Which biaxial strain in the (001) plane brings the volume per atom of K4Ag2BiAs (Amm2) to 32.16 Å³, within 0.09 Å³? PET-MAD-S 1.6+D3(BJ) calculations in UPET give the answer. Runs are possible only at -1.5, 0, +1.5 and +3 %.

At 0 %, the first run gives 31.60 Å³. The current result is too low. This points to +1.5 %, because stretching a crystal usually gives it more volume, and the run at +1.5 % gives 32.19 Å³. With this result inside the tolerance, the search is complete. By interpolation between runs, the value 32.16 Å³ falls at about +1.42 %.